**Search among crystals of four elements for a specified volume per atom**

To find which of 15 crystals of four elements reaches a volume per atom of 26.606 Å³ (within 0.700 Å³), candidates were run one by one with PBE in VASP.

The mean atomic mass of every candidate is already known and is listed below.

```
candidate,structure,mean atomic mass (u)
Ti6GaBSb,P-6,54.39
Li2TaNbO6,P4mm,38.37
CaZnCu4O6,Pmm2,37.97
Ti4AlCuSe8,F-43m,65.27
Mg2Zn3CdO6,Cm,37.76
YAl2In3N6,Cm,47.61
ZrTaCN,P3m1,74.55
Mn2Cd4Te3Se3,Pm,98.27
AlGaIn2As4,Pm,78.25
CaFeCoAs2,I-4m2,60.94
PtRuSiGe,P4mm,99.22
Cd5TeSe2S2,R3m,91.17
Ca2InAgO4,P4/mmm,45.86
ScGa3In2N6,Pm,47.32
LaSc2In2N5,R3m,52.85
```

Guided by earlier results for crystals of four elements, where a higher mean atomic mass mostly came with a larger volume per atom, the search picks candidates accordingly. The first candidate is CaZnCu4O6, and its volume per atom comes out as 11.694 Å³. That is too low, so a crystal with a higher mean atomic mass is next: Cd5TeSe2S2, with a mean atomic mass of 91.17 u. It gives 29.566 Å³. The next choice follows a straight line through the last two results, which reaches the target at a mean atomic mass near 82.36 u. Nearest remaining is AlGaIn2As4 (78.25 u), with 26.574 Å³. Target of 26.606 Å³ met. This crystal is the one the search was after.